Finding the biaxial strain in the (001) plane at which GaIn4As4P (I4mm) reaches a given volume per atom

Question: which biaxial strain in the (001) plane gives GaIn4As4P (I4mm) a volume per atom of 22.91 Å³, to within 0.03 Å³? Runs with UPET at the PET-OMat-S level settle it. Runs are available only at 0, +0.75, +1.5 and +2.25 %.

First result: 22.77 Å³, at 0 %. With the value too low and given that stretching a crystal usually gives it more volume, the search continues at +1.5 %: 23.12 Å³. A linear estimate from the last two runs puts the target at about +0.60 %, so we run the closest setting, +0.75 %, and get 22.91 Å³. This lies close enough to the target of 22.91 Å³, and the search is complete after three runs.